Among 10 crystals of space group R3, one with a band gap of 3.93 eV, within 0.20 eV, is sought. Calculations with LDA in VASP are run one candidate at a time.

The following table lists the candidates with their mean atomic mass, known beforehand.

```
candidate       mean atomic mass (u)
AlGa2InSe6                      75.5
Na2Li2TaNb3O12                  35.6
Ag2BiAsO6                       59.6
Cd6TeSe5                        99.7
GaIn2BiO6                       60.4
Al3InO6                         29.2
Ag2BiPO6                        55.2
Ag2BiSbO6                       64.2
Al3GaO6                         24.7
LuAl2GaO6                       39.5
```

We choose candidates using a trend in earlier results for crystals of space group R3. In these, the band gap is mostly smaller when the mean atomic mass is higher.

1. The first candidate is Ag2BiSbO6. Its band gap comes out at 0.00 eV.
2. Too low. A crystal with a lower mean atomic mass is next. Al3InO6 has 29.2 u and gives 3.84 eV.

The result is close enough to the target of 3.93 eV. This crystal is the answer, found after two runs.